Among 12 crystals that contain zinc, we look for a minimum direct gap of 1.14 eV. A deviation of up to 0.10 eV is accepted. Candidates are calculated one by one with HSE06, using VASP 6.6.1. From earlier calculations, the mean nearest-neighbour distance of each candidate is known:

| candidate | mean nearest-neighbour distance (Å) |
|---|---|
| ZnSiBiSb (I2_12_12_1) | 2.6296 |
| Na2ZnSnSe3S (Cm) | 2.5649 |
| ZnTe (zinc blende) | 2.6604 |
| ScZn2PN4 (I-4) | 1.8075 |
| ZnCdCu4Sn2S8 (C2) | 2.3568 |
| ZnCu2GeSe2S2 (C2) | 2.3099 |
| CsZnAs (P-6m2) | 2.9234 |
| MgZnS2 (R-3m) | 2.2474 |
| Zn2AlPN4 (I-4) | 1.7764 |
| ZnSiSbP (I2_12_12_1) | 2.3959 |
| ZnO (wurtzite) | 1.9826 |
| ZnCd3TeSe2S (Amm2) | 2.5841 |

Earlier results for crystals that contain zinc give a useful rule. A larger mean nearest-neighbour distance mostly comes with a smaller minimum direct gap. So the mean nearest-neighbour distance guides the choice.

The search begins with Na2ZnSnSe3S, which gives 1.69 eV. Too high. We move to a larger mean nearest-neighbour distance and pick ZnTe, whose mean nearest-neighbour distance is 2.6604 Å. This gives 2.17 eV. The result for ZnTe moved away from the target. This goes against the rule of thumb. So mean nearest-neighbour distance is not all that counts. The search goes on. Since the result is too high, we choose a crystal with a larger mean nearest-neighbour distance. This is CsZnAs, at 2.9234 Å. Its result is 1.13 eV. This is the crystal we wanted. It took three runs.